### Finding a crystal with a chosen defect formation energy among nitrogen vacancies

The task is to find, among 12 nitrogen vacancies, a crystal with a defect formation energy of 4.2 eV, to within 0.2 eV. Each candidate is calculated separately with r2SCAN+D3(BJ) in the unnamed code. Earlier calculations give the outward shift of the neighbours of each candidate. The table below lists these values.

| candidate | crystal structure | defect | mean outward shift of neighbours (Å) |
|---|---|---|---|
| GaIn3N4 | R3m | N vacancy (site 1 of 4), cell of 31 atoms | -0.074 |
| Sc5N4 | R-3m | N vacancy (site 1 of 2), cell of 35 atoms | 0.063 |
| WN | wurtzite | N vacancy, cell of 35 atoms | -0.108 |
| Ti3CN2 | P-3m1 | N vacancy, cell of 23 atoms | 0.058 |
| Ta2CN | P3m1 | N vacancy, cell of 35 atoms | -0.090 |
| TaNb3VN5 | P3m1 | N vacancy (site 4 of 5), cell of 39 atoms | 0.012 |
| AlBN2 | Pmc2_1 | N vacancy (next to 2 Al and 2 B), cell of 63 atoms | 0.007 |
| AgCNO | Cmcm | N vacancy, cell of 31 atoms | -0.619 |
| NbMoN2 | P-6m2 | N vacancy, cell of 47 atoms | -0.061 |
| ZrHf2N4 | Cmcm | N vacancy (next to 3 Hf and 2 Zr), cell of 41 atoms | 0.080 |
| AlIn5N6 | P3m1 | N vacancy (site 6 of 6), cell of 35 atoms | 0.165 |
| GaN | wurtzite | N vacancy, +2% biaxial strain in the (0001) plane, cell of 35 atoms | -0.047 |

In earlier results for nitrogen vacancies, crystals with a larger outward shift of the neighbours mostly show a higher defect formation energy. The choice of candidate follows this trend.

First in line is the N vacancy in Sc5N4. The calculated defect formation energy is 5.1 eV.

Too high. To bring the value down, we move to a smaller outward shift of the neighbours. The next candidate is the N vacancy in NbMoN2 with -0.061 Å, and it gives 0.5 eV.

A straight line through the last two results puts the target at an outward shift of the neighbours of about 0.039 Å. Of the crystals left, the N vacancy in Ti3CN2 comes nearest, with 0.058 Å. It gives 3.3 eV.

In all, three runs were made, and none produced the crystal we were after. The rule that steered the search, read together with these results, places the wanted outward shift of the neighbours between 0.058 Å and 0.063 Å. No untried candidate has a value there. The closest was the N vacancy in Sc5N4, at 5.1 eV.